# Finding the pressure that gives TiO2 (I4_1/amd) a target minimum optical phonon frequency

The target here is a minimum optical phonon frequency of 151.0 cm⁻¹ for TiO2 (I4_1/amd), accepted within 0.5 cm⁻¹. Runs at different values of the pressure are calculated with PBEsol in VASP until one meets it. No run can be made at settings other than 0, 2, 4 and 6 GPa.

A first run is made at 0 GPa. It gives 139.7 cm⁻¹. The first run used the setting at one end of the available range, and its result was too low. Only settings on one side of it remain, so the next run uses 2 GPa, which gives 145.6 cm⁻¹.

A linear estimate from the last two results places the target near 3.8 GPa. The next run is therefore at 4 GPa, the closest setting available, and it gives 149.6 cm⁻¹. This is closer, but the target has not yet been reached. The next run continues in the same direction, at 6 GPa, and gives 152.0 cm⁻¹. At this point the search stops with no match. The results for 4 GPa and 6 GPa enclose the target of 151.0 cm⁻¹, but both lie outside the tolerance, and no setting exists between them. The closest result belongs to 6 GPa, which gives 152.0 cm⁻¹. A straight line through the two results meets the target at about 5.2 GPa.

Here is the complete set of runs from this workflow, arranged by the order of execution.

| pressure (GPa) | min. optical phonon at Γ (cm⁻¹) |
|---|---|
| 0 | 139.7 |
| 2 | 145.6 |
| 4 | 149.6 |
| 6 | 152.0 |